## HfSnO4 (P4/mmm): control of the band gap by variation of the pressure

For HfSnO4 (P4/mmm), the pressure is sought at which a band gap of 2.263 eV is obtained, with a tolerance of 0.020 eV. All runs were carried out with G0W0@LDA in ABINIT. Prior to these calculations, all structures had been relaxed with r2SCAN. The settings accessible to the calculations are restricted to 0, 4, 8 and 12 GPa.

Starting at 0 GPa, the calculation yields 2.115 eV. With the first run placed at the extreme setting and its value too low, all remaining candidates lay on one side. Of these, 8 GPa was calculated next and yielded 2.369 eV.

The straight line through the two latest values crosses the target at roughly 4.7 GPa. Accordingly, 4 GPa is chosen as the nearest available setting, and 2.251 eV is obtained. This is within the tolerance of the target, 2.263 eV, and the search was ended after three runs.